Candidate search for a given volume per atom among crystals of space group Pmmm that contain ruthenium

Among 13 crystals of space group Pmmm that contain ruthenium, one with a volume per atom of 14.01 Å³ ± 0.10 Å³ is sought. Each candidate is calculated in turn, using PET-OMat-S in UPET 0.3.1. Candidates and their known mean atomic mass:

| candidate | mean atomic mass (u) |
|---|---|
| MnPd2Ru | 92.2 |
| NiPtRu2 | 114.0 |
| TiTaAlRu | 89.2 |
| Co3Ni2Ru | 65.9 |
| Ti2TaRuSi4 | 61.3 |
| TiTaPtRu | 131.2 |
| NbCoRhRu | 89.0 |
| NiRhRu2 | 90.9 |
| NiCuRu2 | 81.1 |
| TiCoRuMo | 76.0 |
| Al4NiCu2Ru | 49.3 |
| Cu3Ru | 72.9 |
| Al4CoNi2Ru | 48.2 |

Among crystals of space group Pmmm that contain ruthenium, a higher mean atomic mass mostly goes with a larger volume per atom, according to earlier results. The search uses this. The first candidate is TiTaAlRu, with a volume per atom of 15.60 Å³. A candidate with a lower mean atomic mass should bring the value down. The next one is Co3Ni2Ru, whose mean atomic mass is 65.9 u, and it gives 11.39 Å³. By a linear estimate from the last two results, the target lies at about 80.4 u in mean atomic mass. Next is NiCuRu2 (81.1 u): 12.65 Å³. The value is too low. NbCoRhRu, with a higher mean atomic mass of 89.0 u, comes next and gives 13.97 Å³. With a target of 14.01 Å³, this crystal meets the criterion, and no further crystals are needed.